Candidates: 14 crystals of four elements. Wanted: a band gap of 2.364 eV, tolerance 0.200 eV. The band gap is computed candidate by candidate with HSE06 in VASP 6.6.1. Geometry relaxation was done separately, using r2SCAN. Candidates and their known mean atomic mass:

<table>
<tr><th>candidate</th><th>mean atomic mass (u)</th></tr>
<tr><td>Si3Ge5Sn2C10 (C2)</td><td>40</td></tr>
<tr><td>Mg2HfTiO6 (Fm-3m)</td><td>37</td></tr>
<tr><td>ScZnGaO4 (R3m)</td><td>35</td></tr>
<tr><td>TaNb2VO10 (Cm)</td><td>41</td></tr>
<tr><td>Na6SbPTe8 (Amm2)</td><td>82</td></tr>
<tr><td>ScAl2GaO6 (R3)</td><td>26</td></tr>
<tr><td>ZnCu2GeS4 (Ama2)</td><td>49</td></tr>
<tr><td>La2ScAlSe6 (Fm-3m)</td><td>82</td></tr>
<tr><td>MgVAsO6 (Cm)</td><td>27</td></tr>
<tr><td>Li2MoGeO6 (R-3)</td><td>28</td></tr>
<tr><td>Cu2HgGeS4 (Ama2)</td><td>66</td></tr>
<tr><td>Ga2InSbAs2 (P3m1)</td><td>88</td></tr>
<tr><td>YAlIn2N4 (Pmm2)</td><td>50</td></tr>
<tr><td>ScZnInO4 (R3m)</td><td>41</td></tr>
</table>

Earlier results for crystals of four elements show a trend. Those with a higher mean atomic mass mostly have a smaller band gap. This guides the choice of the next candidate.

The search starts with La2ScAlSe6, which gives 1.253 eV.

That is too low. Next comes a crystal with a lower mean atomic mass: Cu2HgGeS4, at 66 u. It gives 0.000 eV.

Unexpected: Cu2HgGeS4 ends up further from the target. The mean atomic mass is not the whole story. The search continues. A candidate with a lower mean atomic mass should bring the value up. The next one is Si3Ge5Sn2C10, whose mean atomic mass is 40 u, and it gives 2.059 eV.

The value is too low, so the search moves to a lower mean atomic mass. Mg2HfTiO6 has 37 u, and its result is 2.549 eV.

The target was 2.364 eV. This crystal meets it. No further candidates are needed.